The task is to find the share of S replaced by O at which SnS2 (Fd-3m) has a volume per atom of 14.8 Å³, to within 0.4 Å³. Each run uses PBEsol in VASP. Runs can only be done at 0, 12.5, 50, 75 and 100 %. Nothing in between is available.

A first run at 0 % gives a value of 23.1 Å³.

With the first run at an extreme setting giving too high a value, there was only one way to go, and 12.5 % was run next, giving 22.0 Å³.

A straight line through the two latest runs crosses the target at about 94 %. The run at 100 %, nearest to this, gives 14.9 Å³.

That is close enough to the target of 14.8 Å³, so the search stops here after three runs.